# Effective electron mass target across crystals of four elements

Which of 8 crystals of four elements has an effective electron mass of 0.66 mₑ, within 0.02 mₑ? Candidates are calculated one by one with PBE+D3 in CP2K 2026.2. Geometry came from a prior PBE+D3(BJ) relaxation. Band gap of the candidates, from earlier calculations:

| candidate | structure | band gap (eV) |
|---|---|---|
| CdHgH3F | Amm2 | 1.22 |
| GaB5P2N4 | Cm | 0.87 |
| CdBiClO2 | P2_1/m | 2.92 |
| Ca3Ga2Cl2O5 | I4/mmm | 2.54 |
| ZnHgH3F | Amm2 | 1.44 |
| LiInNF | R3m | 0.94 |
| Ga5In3TeSe7 | Cm | 0.44 |
| Ga8Te3Se3S2 | Cm | 0.59 |

Guide for the selection: in earlier results for crystals of four elements, band gaps and effective electron masses mostly rise together.

First candidate: LiInNF. Effective electron mass: 0.22 mₑ. The result is below target, so Ca3Ga2Cl2O5, with a larger band gap of 2.54 eV, is next. It gives 0.39 mₑ. Result too low. Next candidate CdBiClO2, band gap 2.92 eV, larger than before. Result 0.66 mₑ. CdBiClO2 gives 0.66 mₑ. Target met after three runs.